Which of 11 crystals that contain oxygen has a band gap of 2.3 eV, within 0.2 eV? The band gap is calculated for one candidate at a time with HSE06 in the unnamed plane-wave code. The table lists the mean nearest-neighbour distance of each candidate as obtained in earlier calculations.

```
candidate          structure  mean nearest-neighbour distance (Å)
Ba3TiTa2O9             P-3m1                                 2.18
Y2ScAlO6                C2/m                                 1.98
BaZrO3      cubic perovskite                                 2.27
Na3LiC2O6              P-6m2                                 1.67
ZrAl2PbO6                R32                                 1.97
NaLi3C2O6              P-3m1                                 1.63
BaPbO3                   R3m                                 2.31
Na2BiSbO4                 C2                                 2.10
ZrO2                fluorite                                 2.20
Cu2O            antifluorite                                 2.22
SrTiO3                   R3m                                 2.05
```

Candidates are selected according to a trend among crystals that contain oxygen: earlier results show that a larger mean nearest-neighbour distance mostly goes with a smaller band gap.

SrTiO3 is taken first and gives 3.6 eV.

To lower the result, Ba3TiTa2O9, with a larger mean nearest-neighbour distance of 2.18 Å, is calculated next: 0.0 eV.

A straight line through the last two results puts the target at a mean nearest-neighbour distance of about 2.10 Å. Of those left, Na2BiSbO4 comes nearest (2.10 Å) and gives 2.2 eV.

This crystal is therefore the one sought, and the search ends.